**Finding the pressure that gives Ba2LaTaO6 (Pmm2) a target maximum zone-centre phonon frequency without LO shift**

For Ba2LaTaO6 (Pmm2) we ask which pressure gives a maximum zone-centre phonon frequency without LO shift of 781 cm⁻¹ within 2 cm⁻¹. The answer comes from a series of PBEsol calculations carried out in VASP. Only 0, 2, 4 and 8 GPa can be chosen as settings for a run.

At 2 GPa, the starting point, the result is 794 cm⁻¹. We are above the target and need a second point to find the direction. At 0 GPa the result is 781 cm⁻¹. With this, we are within the tolerance of the target, and no further runs are needed.